Crystals that contain hafnium selected by band gap

Calculations with rVV10 in Quantum ESPRESSO 7.5, carried out for one candidate at a time, are used to find which of 15 crystals that contain hafnium has a band gap of 0.89 eV within 0.10 eV. The geometries used here come from an earlier relaxation with PBE+D3(BJ). The following table gives the known mean atomic mass of every candidate.

```
candidate          mean atomic mass (u)
ZrHfBr8 (P2)                       90.9
ZrHfBr7Cl (P1)                     86.4
HfSe2 (P6_3/mmc)                  112.1
HfTiAs2Br2 (Pm)                    89.3
Hf2MoSnS8 (P3m1)                   69.0
HfSeS (P-6m2)                      96.5
HfSnO4 (P-3m1)                     60.2
HfSeS (P3m1)                       96.5
ZrHfBr3Cl5 (P1)                    68.7
HfSnS4 (P3m1)                      70.9
ZrHfO4 (C2/m)                      55.6
HfTeSe (P3m1)                     128.4
HfSe2 (CdI2 type)                 112.1
HfTiSeS3 (P3m1)                    66.9
HfSeS (P2/m)                       96.5
```

Among crystals that contain hafnium, a higher mean atomic mass has in earlier results mostly gone together with a smaller band gap, and the selection follows this relation.

For the first candidate, ZrHfBr7Cl, the calculation gives 2.71 eV. This is too high, so a crystal with a higher mean atomic mass is taken next: HfSe2 (P6_3/mmc), whose mean atomic mass is 112.1 u. It gives 0.00 eV. The value lies below the target. The search therefore moves to HfSeS (P-6m2), with a lower mean atomic mass of 96.5 u, and obtains 0.00 eV. As the result falls short of the target, the next candidate has a lower mean atomic mass. This is HfTiAs2Br2, at 89.3 u, which gives 0.93 eV. With its result inside the tolerance, this crystal is the one sought, and no further candidates are examined.